For Fe3Mo3Ge2 (Pmmm), the share of Mo replaced by W yielding a density of 12.687 g/cm³ to within 0.200 g/cm³ is sought. PBE calculations with VASP are used for this purpose. No settings other than 0, 33.3, 66.7 and 100 % were available for the calculations.

A value of 8.991 g/cm³ results from the initial calculation at 0 %. The value from the first run at an extreme setting was found to be too low, which left settings on one side only. 66.7 % was taken next and gave 11.530 g/cm³.

A linear estimate from the last two runs places the target near 97 %, so the closest available setting, 100 %, is used next and yields 12.826 g/cm³. The tolerance is therefore satisfied, and the search was completed after three runs.